**Screening crystals with the rock-salt structure for a target longitudinal speed of sound**

We searched among 11 crystals with the rock-salt structure for one with a longitudinal speed of sound of 5.2 km/s, within 0.1 km/s, calculating the longitudinal speed of sound with PET-OMat-S in UPET for one candidate at a time.

The following table gives, for each candidate, the volume per atom known from earlier calculations.

```
candidate,volume per atom (Å³)
CrN,8.8
ZnTe,24.2
ZrB,14.8
GeS,20.1
ZnO,10.2
YO,13.9
LuN,13.4
BeSe,14.9
NaBr,27.5
PbTe,35.5
LaN,18.7
```

Earlier results for crystals with the rock-salt structure link a larger volume per atom to a lower longitudinal speed of sound in most cases, and this tendency served as a guide in choosing among them.

For the first candidate, LaN, we obtain a longitudinal speed of sound of 5.5 km/s. The value exceeds the target, and we therefore selected GeS, whose volume per atom of 20.1 Å³ is larger. Its calculation gives 5.1 km/s. This candidate is accordingly the crystal in question, which brought the search to an end.